Which of the 8 crystals that contain tantalum has a longitudinal speed of sound within 0.1 km/s of 6.5 km/s? I calculated the candidates in turn with PET-OMat-S, using UPET.

The mean atomic mass of each candidate is already known and is listed below.

| candidate | mean atomic mass (u) |
|---|---|
| Zr2TaN3 (P-3m1) | 68 |
| Ta6AlNi (Pm-3) | 146 |
| TiTaO4 (Pmn2_1) | 49 |
| TaFe3 (Fm-3m) | 87 |
| TaNb2C3 (P-3m1) | 67 |
| TaNbTe8 (P422) | 129 |
| Ta8Ni3Pt (P422) | 152 |
| Ta4VN5 (P-6m2) | 84 |

The choice of the next candidate is guided by earlier results for crystals that contain tantalum, in which a higher mean atomic mass mostly coincided with a lower longitudinal speed of sound.

Starting with TaFe3, the result is 4.9 km/s. The value is too low. Moving to a lower mean atomic mass, the next candidate was TiTaO4, with 49 u, and it gave 6.5 km/s. With this result, the crystal sought has been found, after two runs.